# Biaxial strain in the (100) plane needed for a target in-plane stress of AlAg (C2/m)

This search varies the biaxial strain in the (100) plane for AlAg (C2/m). The target in-plane stress is -1.23 GPa, within 0.10 GPa. Each run is a calculation with PET-MAD-S 1.6 in UPET. Only the settings -1, -0.5, +0.5 and +1 % can be computed.

The first run, at -0.5 %, gives -0.62 GPa.

Result so far: too high. From physics, more stretching needs more tensile stress. The search therefore continues with -1 %, which gives -1.28 GPa.

This is close enough. The search stops.